We seek the biaxial strain in the (100) plane at which Si3Ge (P-4m2) attains a density of 3.172 g/cm³, within 0.010 g/cm³, using PBE calculations in GPAW 26.7.0. Calculations are, however, available only at -3, -1.5, 0, +1.5 and +3 %, so the answer must be drawn from these settings alone.

A first calculation at 0 % produces 3.061 g/cm³. -3 % is the setting taken next. The reasoning is straightforward: the value is at present too low, and stretching a crystal usually lowers its density. At -3 % the calculation gives 3.200 g/cm³. Between -3 % and 0 % the target must be crossed, and so -1.5 % is chosen next. The result is 3.131 g/cm³. Thus no available setting reproduces the target of 3.172 g/cm³ to within the tolerance. It lies between the values obtained for the adjacent settings -3 % and -1.5 %. The closer is -3 %, with 3.200 g/cm³, and interpolating in a straight line between the two gives about -2.4 %.